The task is to pick out, from 11 crystals of space group P4mm, a crystal whose Fermi velocity is 3.287 ×10⁵ m/s within 0.070 ×10⁵ m/s. Each candidate is calculated in turn with PBE, using GPAW 26.7.0.

Here is the volume per atom of each candidate, as known from earlier calculations:

```
candidate  volume per atom (Å³)
ZrAlCuAg                 16.853
TaAlNiRu                 14.240
TiAlCoRh                 13.463
TaFeNiPt                 14.184
FeNiPtMo                 13.573
LiZnAl                   17.236
CoNiCuPt                 12.512
TiFeCoNi                 12.338
NiAgRu2                  14.093
Zr2ZnPt                  18.829
MnAlNiAg                 13.944
```

Among crystals of space group P4mm, a larger volume per atom has mostly gone with a higher Fermi velocity in earlier results. That helped decide which candidate to try.

Starting with LiZnAl, the result was 9.033 ×10⁵ m/s. The value is too high, so the next choice was TiFeCoNi, whose volume per atom is smaller at 12.338 Å³. It came out at 1.931 ×10⁵ m/s. A straight line through the last two results puts the target at a volume per atom of about 13.273 Å³. Of the candidates left, TiAlCoRh comes nearest, at 13.463 Å³, and it gave 2.620 ×10⁵ m/s. Drawing a straight line through the last two results, the target should lie near a volume per atom of 14.552 Å³. The closest remaining candidate is TaAlNiRu (14.240 Å³), which gave 2.993 ×10⁵ m/s. The result lies below the target. The next candidate was ZrAlCuAg, with a larger volume per atom of 16.853 Å³, and it gave 4.370 ×10⁵ m/s. To answer your question: we did not find a match. The rule guiding the search, together with what we have computed, puts the volume per atom of the wanted crystal somewhere from 14.240 Å³ to 16.853 Å³. None of the candidates we have not yet tried lies in that window. The nearest result was that of TaAlNiRu, with 2.993 ×10⁵ m/s.